**Finding a crystal with a chosen maximum zone-centre phonon frequency without LO shift among crystals of three elements**

Question: which of 15 crystals of three elements has a maximum zone-centre phonon frequency without LO shift of 712.3 cm⁻¹, within 20.0 cm⁻¹? The maximum zone-centre phonon frequency without LO shift is calculated one candidate at a time with PET-MAD-S 1.6 in UPET.

Each candidate's volume per atom is already known from earlier calculations, as listed below.

| candidate | volume per atom (Å³) |
|---|---|
| In2SbP (Pmn2_1) | 29.95 |
| ZrMoSi2 (R-3m) | 17.35 |
| Bi4TeSe3 (R-3m) | 29.41 |
| Al3InN4 (P3m1) | 11.65 |
| HfNb2C (P6_3/mmc) | 16.15 |
| Al2CuIr (P4/mmm) | 13.24 |
| NaInS2 (I-42d) | 26.46 |
| Na6PN (P-6m2) | 19.64 |
| Al4Sb3As (P-43m) | 27.81 |
| Nb4Ge3C (P-43m) | 21.43 |
| Ta8CN7 (Pm) | 13.11 |
| IrAsS (Pmn2_1) | 16.96 |
| GaAg2Sn (P-6m2) | 19.66 |
| ZnHg4S5 (R3m) | 24.74 |
| Al8As5P3 (Cm) | 22.00 |

In earlier results for crystals of three elements, volume per atom and maximum zone-centre phonon frequency without LO shift mostly move in opposite directions: a larger volume per atom goes with a lower maximum zone-centre phonon frequency without LO shift. The next candidate is chosen on that basis.

The search starts at In2SbP, which gives a maximum zone-centre phonon frequency without LO shift of 308.3 cm⁻¹. Too low. IrAsS, whose volume per atom is 16.96 Å³, is smaller in volume per atom and gives 361.6 cm⁻¹. Below target. Next is Al3InN4, with a smaller volume per atom of 11.65 Å³: 816.4 cm⁻¹. A straight line through the last two results puts the target at a volume per atom of about 12.87 Å³. Nearest remaining: Ta8CN7 (13.11 Å³), which gives 722.2 cm⁻¹. That is within the tolerance around the target of 712.3 cm⁻¹, so this crystal is the answer. The search took four runs.